For W3MoSe8 (single layer), the question was at which biaxial strain in its plane its ionisation energy would equal 5.26 eV, to within 0.01 eV. Runs with PBEsol in VASP were made to answer it. The calculations were restricted to the settings 0, +1, +2 and +3 %, and no other values were accessible.

The search began at 0 %, which gave 5.19 eV. At the outermost setting the value was too low. This left the settings on one side only, and of these +1 % was taken next. It gave 5.24 eV. Continuing in the same direction as the last step, a run at +3 % gave 5.34 eV. Because the target was enclosed by the results at +1 % and +3 %, the next run was made in between, at +2 %, giving 5.29 eV. Although the target of 5.26 eV fell between the results for the neighbouring settings +1 % and +2 %, both missed it by more than the tolerance. The best of them was +1 %, which gave 5.24 eV. A linear estimate put the target at about +1.4 %.